### Target minimum direct gap of SiGe3O8 (R-3): search over biaxial strain in the (0001) plane

Sought: the biaxial strain in the (0001) plane that gives SiGe3O8 (R-3) a minimum direct gap of 1.2 eV, within 0.1 eV. All runs were made with PBEsol in Quantum ESPRESSO. No settings other than -2.4, -1.2, 0, +1.2 and +2.4 % were considered in the calculations.

At 0 %, the first run yields 1.7 eV.

As the value is too high and a single run gives no direction, a further run at +1.2 % is required. It gives 1.5 eV.

A linear estimate through the last two results gives about +3.0 %. The closest available setting, +2.4 %, is used next and yields 1.2 eV.

This value lies within the tolerance, so the search was concluded after three runs.